**Locating a crystal with a chosen effective electron mass among crystals that contain iodine**

We searched 9 crystals that contain iodine for an effective electron mass of 0.33 mₑ (within 0.01 mₑ). The effective electron mass of each candidate was computed in turn with r2SCAN in VASP. Earlier calculations give the band gap for every candidate, as summarised in the following table.

```
candidate     structure  band gap (eV)
CsSnIBrCl          Pmm2            0.7
RbICl2             R-3m            2.4
CuI         zinc blende            1.7
CdBiS2I            C2/m            1.9
Cs2NaBiI6         Fm-3m            2.6
SnP2H5CI3          Amm2            1.3
Cs3Sn2PbI9        P-3m1            0.8
CaMgAsI            Pmm2            1.5
Cd4Sb6ICl            C2            1.1
```

We are guided by earlier results for crystals that contain iodine, in which a larger band gap mostly came with a larger effective electron mass.

1. The search starts with CaMgAsI, which gives 0.24 mₑ.
2. Since the value is too low, the next candidate should have a larger band gap. We chose CdBiS2I, with 1.9 eV, and found 0.34 mₑ.

That result lies within the tolerance, which makes this crystal the one sought. The search took two runs in total.